Which share of P replaced by N puts the lattice parameter a of InP (zinc blende) at 5.525 Å, within 0.050 Å? Calculations with PBE in VASP settle it. Runs are only available at 0, 25, 50, 75 and 100 %.

The first run, at 100 %, gives 5.052 Å. Since the starting run used an extreme setting and fell short, everything left lies on one side of it. 50 % is next and gives 5.504 Å. That meets the target of 5.525 Å within the tolerance, so no further runs are needed.